Locating a desired volume per atom among crystals of two elements

I searched 13 crystals of two elements for a volume per atom of 15.2 Å³ within 0.4 Å³. The volume per atom of each candidate was computed individually with MACE-MPA-0+D3(BJ) in MACE 0.3.16. The candidates and their known mean atomic masses are as follows.

```
candidate          mean atomic mass (u)
InF3 (R-3c)                        43.0
NaN3 (R-3m)                        16.3
Bi2S3 (R-3m)                      102.8
Al2S3 (Cc)                         30.0
Nb2O5 (Pmmn)                       38.0
GeO2 (Ima2)                        34.9
CdSb (Pbca)                       117.1
TiO2 (P3_121)                      26.6
Ga2S3 (Cc)                         47.1
MgSe (wurtzite)                    51.6
HgSe (P3_221)                     139.8
AsSe (P-3m1)                       76.9
MgCl2 (CdI2 type)                  31.7
```

The choice was guided by earlier results for crystals of two elements, in which a higher mean atomic mass mostly came with a larger volume per atom. I began with HgSe, which gave 26.3 Å³. As the result was above the target, the next candidate needed a lower mean atomic mass. Ga2S3, with 47.1 u, gave 21.7 Å³. The value was too high. NaN3 has a lower mean atomic mass (16.3 u) and gave 15.4 Å³. The calculation for NaN3 gave 15.4 Å³, which meets the target of 15.2 Å³.